The elastic constant C11 as a criterion for choosing among crystals that contain zirconium

There are 12 crystals that contain zirconium to choose from. We look for one with an elastic constant C11 of 113.6 GPa, within 20.0 GPa, calculating one candidate at a time with PBE in CP2K. Previous calculations supply the mean nearest-neighbour distance for all candidates. They are listed below.

| candidate | mean nearest-neighbour distance (Å) |
|---|---|
| ZrCdN2 (R-3m) | 2.3115 |
| ZrNiGe (half-Heusler) | 2.5580 |
| CaZrS3 (R32) | 2.6218 |
| ZrHfN2 (P-6m2) | 2.2780 |
| ZrC (zinc blende) | 2.2092 |
| ZrS (rock salt) | 2.6177 |
| ScZr3 (Cu3Au type) | 3.2018 |
| Zr3InN4 (Pm-3m) | 2.3310 |
| ZrTaC2 (P4/mmm) | 2.2805 |
| ZrPbSeO2 (P4/mmm) | 2.4054 |
| ZrCoAs (half-Heusler) | 2.5352 |
| YZr3 (Cu3Au type) | 3.2777 |

Among crystals that contain zirconium, a larger mean nearest-neighbour distance has in earlier results mostly gone together with a lower elastic constant C11. The search draws on this tendency.

Starting with ZrNiGe, we obtain 242.5 GPa. The next candidate, CaZrS3, has a larger mean nearest-neighbour distance of 2.6218 Å, since the last result was too high. It gives 95.0 GPa. This lies within the tolerance. This crystal is the one that was sought.